## Adjusting the pressure to set the lattice parameter c of HfAu2 (I4/mmm)

For HfAu2 (I4/mmm), the question is which pressure brings the lattice parameter c to 8.659 Å, within 0.005 Å. Runs with WC in SIESTA settle it. We are restricted to the settings 0, 3, 6 and 9 GPa, since these are the only ones for which calculations can be run.

The first run, at 0 GPa, gives 8.761 Å.
It helps here to recall that pressure usually shortens the lattice parameters. The value obtained so far is too high, so the next run uses 3 GPa, on the side this indicates, and yields 8.728 Å.
By a linear estimate from the two latest runs the target lies at about 9.3 GPa, so the next run is made at 9 GPa, the nearest setting available. It gives 8.662 Å.
That is within the tolerance, and the search stops here.